Which of 12 crystals of four elements has a volume per atom of 15.86 Å³ within 0.80 Å³? Candidates are calculated one after the other with AM05 in SIESTA.

The mean atomic mass of each candidate is already known and is listed below.

```
candidate,structure,mean atomic mass (u)
ZrSi2GeO8,Cmm2,29.00
Mg3ZnGe2O8,R-3m,29.40
K2FeCuBr6,P4/mmm,67.70
NaTiBrN,R3m,41.19
Sc6In2CN,Fm-3m,52.54
LaTa3Pb3O12,R3m,78.70
NaTiAgO3,C2/c,37.79
Zn2Be2Te3S,Cm,70.46
Al2GaInSb4,R3m,90.69
GaInSbAs,R3m,95.31
Al2GaAsN4,I-42m,31.83
CsLi2CuO2,I4/mmm,40.39
```

For crystals of four elements, earlier results indicate that a higher mean atomic mass mostly goes with a larger volume per atom. The next candidate is chosen on this basis.

1. The search starts with NaTiAgO3, which gives 13.44 Å³.
2. The result falls short of the target. The next candidate has a higher mean atomic mass: CsLi2CuO2 (40.39 u), which gives 14.45 Å³.
3. Too low. Moving to a higher mean atomic mass, the next run is NaTiBrN (mean atomic mass 41.19 u), with a result of 16.05 Å³.

This is the required crystal. The search is complete after three runs.